This search aimed to find the share of S replaced by Se that brings the volume per atom of MgCdS2 (P3m1) to 27.16 Å³, within 0.20 Å³. All runs used PBEsol in the unnamed plane-wave code. Runs were only possible at 0, 25, 50, 75 and 100 %.

The search began at 75 %. The result was 26.23 Å³. The value was below the target. Since the direction was not yet known, we tried 50 % next and got 25.32 Å³.

The value moved away from the target, and the next run was placed on the other side, at 100 %. It gave 27.15 Å³. It lay within the tolerance, and the search stopped there.